Screening crystals that contain bismuth by formation energy

Among 11 crystals that contain bismuth, we look for one with a formation energy of −2.334 eV/atom within 0.080 eV/atom. r2SCAN calculations in the unnamed plane-wave code handle one candidate after the other.

From earlier calculations, the volume per atom of every candidate is known:

| candidate | structure | volume per atom (Å³) |
|---|---|---|
| AlBiO3 | R-3 | 15.04 |
| K3Na3Bi2 | P-6m2 | 38.24 |
| Ba3LaBi2 | Immm | 42.75 |
| RbK2Bi | Heusler | 40.99 |
| Sr2Ti2Bi2OF2 | I4/mmm | 20.30 |
| La2AlBiO6 | Fm-3m | 13.72 |
| In3Bi2P | P3m1 | 33.99 |
| LaAg2BiSe2O2 | P4mm | 19.61 |
| Y2Bi3SbBr2O8 | I4mm | 17.14 |
| Lu2BiP | P4/nmm | 28.54 |
| YBi | rock salt | 31.60 |

Earlier results for crystals that contain bismuth show that those with a larger volume per atom mostly have a higher formation energy. This guides the choice among the candidates.

The search begins with Lu2BiP, which gives −0.976 eV/atom. Since the value is too high, we move to a smaller volume per atom and calculate AlBiO3 (15.04 Å³), which yields −2.267 eV/atom. This crystal reaches the target of −2.334 eV/atom within the tolerance, and the search stops.